What biaxial strain in the (110) plane gives PbS (rock salt) the mean nearest-neighbour distance we are after

We set out to find which biaxial strain in the (110) plane gives PbS (rock salt) a mean nearest-neighbour distance of 2.9877 Å, within 0.0007 Å, by calculating with r2SCAN in VASP. The choice is limited, as the calculations can be carried out only at -0.5, 0, +0.5 and +1 %.

We begin at −0.5 %, which yields 2.9724 Å.

So far the value is too low. Since stretching a crystal usually moves its atoms apart, the next setting to try is 0 %, which gives 2.9874 Å.

That lies within the tolerance, and no further runs are needed.